A search for a target mean nearest-neighbour distance of ZrNiSi2 (Pmn2_1) by adjusting the biaxial strain in the (001) plane

For ZrNiSi2 (Pmn2_1), the biaxial strain in the (001) plane is varied until the mean nearest-neighbour distance reaches 2.441 Å within 0.001 Å, with each run calculated by MACE-MPA-0 in MACE. The choice is limited to -1, -0.5, 0, +0.5 and +1 %, because runs were possible only at these settings.

We start at +1 %, which gives 2.451 Å. Up to this point the value was too high. It is known that stretching a crystal usually moves its atoms apart, so the search moved to 0 % and obtained 2.441 Å. This meets the target within the tolerance, which ended the search.